Setting the mean nearest-neighbour distance of Ga2TeS (P4/mmm) through the pressure

For Ga2TeS (P4/mmm), the aim is to find the pressure at which the mean nearest-neighbour distance becomes 2.7475 Å, within 0.0040 Å. This was done with PBEsol, using SIESTA 5.4.2. Keep in mind that we can run it at 0, 1, 2 and 4 GPa, and at no other setting.

I started at 1 GPa, which gave 2.7691 Å.
The value so far is too high. Since pressure usually brings the atoms closer together, the next setting belongs on the side that corrects this, so I tried 2 GPa, which gives 2.7559 Å.
That step went the right way but not far enough, so the next run was at 4 GPa, further on. It gave 2.7348 Å.
So no available setting works here. The results for the neighbouring settings 2 GPa and 4 GPa bracket 2.7475 Å, but both miss the tolerance. 2 GPa is the closer one, giving 2.7559 Å. If we join the two results with a straight line, it reaches 2.7475 Å at about 2.8 GPa.